HfTi2MoC4 (C2/m): transverse strain against strain along [010] under uniaxial stress

Which strain along [010] under uniaxial stress brings the transverse strain of HfTi2MoC4 (C2/m) to 0.277 %? We accept results within 0.050 %. Each run is done with VASP at the r2SCAN level. Only the settings -2.4, -1.2, +1.2 and +2.4 % are available for runs.

Starting point: +2.4 %. This gives −0.494 %. The last result is too low. The relevant physics is that a crystal that is stretched in one direction usually shrinks across it. +1.2 % lies on the side this suggests. Its result is −0.253 %.

A linear estimate from the last two points puts the target near −1.4 %. We run −1.2 %, the closest setting. It gives 0.265 %. That is within the tolerance of the target. The search ends here.